# Selecting from crystals that contain lead by minimum direct gap

Task: find which of 10 crystals that contain lead had a minimum direct gap of 2.074 eV, within 0.090 eV. The minimum direct gap was calculated with AM05 in Quantum ESPRESSO, one candidate at a time. Earlier calculations had given the mean nearest-neighbour distance for every candidate. These values are listed below.

| candidate | mean nearest-neighbour distance (Å) |
|---|---|
| HfSnPb2O6 (P4/mmm) | 2.2125 |
| PbZrO3 (P4mm) | 2.1305 |
| Ba2TiPbO6 (Fm-3m) | 2.1746 |
| PbS (rock salt) | 2.9625 |
| Ba2ZrPbO6 (P4/mmm) | 2.2724 |
| CsPbCl3 (cubic perovskite) | 3.0676 |
| PbTe (rock salt) | 3.2308 |
| SnPbTe2 (R-3m) | 3.1725 |
| Sr2ZrPbO6 (P4/mmm) | 2.2458 |
| PbClF (half-Heusler) | 2.8304 |

For crystals that contain lead, earlier results showed mean nearest-neighbour distance and minimum direct gap moving in opposite directions: where the mean nearest-neighbour distance was larger, the minimum direct gap was mostly smaller. The candidates were chosen accordingly.

A first calculation on HfSnPb2O6 gave a minimum direct gap of 2.431 eV.

Above target, so the search went to Sr2ZrPbO6, whose mean nearest-neighbour distance of 2.2458 Å is larger. Result: 2.134 eV.

That matched the target of 2.074 eV within the tolerance, and the search among crystals stopped here.